Which pressure brings the mean nearest-neighbour distance of VO2 (I4/m) to 1.8115 Å? We accept anything within 0.0020 Å. To find out, we run PBE in the unnamed code. The catch is that runs exist for 0, 5, 10 and 15 GPa and for nothing in between.

At 0 GPa, the first run gives 1.8471 Å. Right now we are too high. From physics, pressure usually brings the atoms closer together. So the next run should use 10 GPa. That run gives 1.8195 Å. Draw a straight line through the last two runs. It hits the target at about 12.9 GPa. The nearest setting we can use is 15 GPa, and it gives 1.8101 Å. This is close enough to 1.8115 Å. We are done, after three runs.